**Matching a wanted density of states near the Fermi level within crystals that contain ruthenium**

Which of 12 crystals that contain ruthenium has a density of states near the Fermi level of 0.280 states/eV per atom, within 0.030 states/eV per atom? We calculate the density of states near the Fermi level one candidate at a time with PBE in SIESTA.

Earlier calculations already provide the mean nearest-neighbour distance for every candidate, listed here.

\begin{tabular}{lr}
\hline
candidate & mean nearest-neighbour distance (Å) \\
\hline
LiCrRu2 (Heusler) & 2.524 \\
IrRu2 (CdI2 type) & 2.675 \\
IrRuGe2 (Pmc2\_1) & 2.516 \\
NiRuSiGe (Pm) & 2.388 \\
ZrRu3C (Pm-3m) & 2.220 \\
IrRuSi2 (P2\_1) & 2.449 \\
IrRuSi2 (Pmn2\_1) & 2.449 \\
PtRu3 (Cu3Au type) & 2.718 \\
TaRuPb2O6 (P4/mmm) & 2.144 \\
BaRu2As2 (I4/mmm) & 2.668 \\
RuMo (P4/mmm) & 2.749 \\
Al2CuRu (P4/mmm) & 2.590 \\
\hline
\end{tabular}

For crystals that contain ruthenium, earlier results link a larger mean nearest-neighbour distance to a higher density of states near the Fermi level in most cases. Candidates are picked with this in mind.

We begin with IrRuGe2, which gives 0.449 states/eV per atom. To bring the value down, the next candidate has a smaller mean nearest-neighbour distance. This is IrRuSi2 (P2_1) at 2.449 Å, giving 0.704 states/eV per atom. The result for IrRuSi2 (P2_1) moved away from the target, against the rule of thumb, so the mean nearest-neighbour distance is not all that counts. The search continues. Since the value is above the target, we turn to ZrRu3C, with a smaller mean nearest-neighbour distance of 2.220 Å. It returns 0.321 states/eV per atom. A straight line through the last two results puts the target at a mean nearest-neighbour distance of about 2.195 Å. Of the remaining candidates, TaRuPb2O6 comes nearest (2.144 Å), and it gives 0.277 states/eV per atom. That meets the target of 0.280 states/eV per atom within the tolerance. The search ends here, after four runs.